Using PET-MAD-S 1.6 in UPET, we calculate the volume per atom of 12 crystals of space group P4mm one by one until one reaches 15.4 Å³, within 0.4 Å³.

Before the search begins, the mean atomic mass is already available for every candidate, as shown below.

```
candidate,mean atomic mass (u)
TaNbRu2,119.00
In5CuAgSn,108.03
La2Pd3IrSn4,126.41
ZnSn2Pb3Se6,116.52
TiTaAlRh,89.68
TaWSi2Ge2,94.37
Sc2CuAg,65.33
V3ZnCu3Pd,64.41
In5Ag2Sn,113.57
Au3PtIr2,195.07
Sr2TiPbO6,52.63
BaSrZn2N2F2,52.72
```

Earlier data on crystals of space group P4mm show a tendency that helps here. Those with a higher mean atomic mass mostly also have a larger volume per atom, and the next candidate is chosen accordingly.

1. We begin with V3ZnCu3Pd. Its volume per atom comes out as 12.9 Å³.
2. Because this is too low, we try TiTaAlRh, which has a higher mean atomic mass (89.68 u), and obtain 15.6 Å³.

This crystal is the one that was looked for, so the search ends here.